The aim was to find the thickness of a film with (11-20) faces that brings the ionisation energy of ZnCd3Se4 (P3m1) to 5.96 eV, within 0.01 eV. I calculated it with LDA in CP2K. The crystal structures come from an earlier relaxation with PBEsol. I can only run the calculation at the following settings: 4.2, 6.3, 8.4 and 10.5 Å.

I started at 4.2 Å, which gives 6.06 eV. My first run used a setting at one end of the range, and its value came out too high. That leaves only the settings on one side, so I ran 6.3 Å next. It gives 5.96 eV. That is close enough to 5.96 eV. The search ends at 6.3 Å, with 5.96 eV.